**Adjusting strain along [001] under uniaxial stress to set the mean nearest-neighbour distance of Sr3HfTi2O9 (P4/mmm)**

Objective: find the strain along [001] under uniaxial stress at which the mean nearest-neighbour distance of Sr3HfTi2O9 (P4/mmm) reaches 2.1138 Å within 0.0010 Å. Each run is an r2SCAN calculation in VASP 6.6.1. Runs are available only at the following settings: -2.4, -1.2, 0, +1.2 and +2.4 %.

The initial calculation at 0 % yields 2.1281 Å. As stretching a crystal usually moves its atoms apart, a value that is too high indicates on which side to continue. The next run uses -2.4 % and yields 2.1133 Å.

This value lies within the tolerance around the target of 2.1138 Å, so the search stops here. An interpolated estimate for reaching exactly 2.1138 Å is -2.32 %.